### Which biaxial strain in the (0001) plane gives B2SbAs3 (P-6m2) the wanted volume per atom

The aim is to find the biaxial strain in the (0001) plane at which B2SbAs3 (P-6m2) has a volume per atom of 19.800 Å³, to within 0.090 Å³. Calculations use PBE+D3(BJ) in VASP 6.6.1. The available runs cover -2, -1, 0, +1 and +2 % and no other settings.

The search begins at 0 %, which gives 20.827 Å³.

Setting -2 % is tried next and gives 19.835 Å³. The choice follows from the last result being too high, since stretching a crystal usually gives it more volume.

This is within the tolerance, so the search stops here.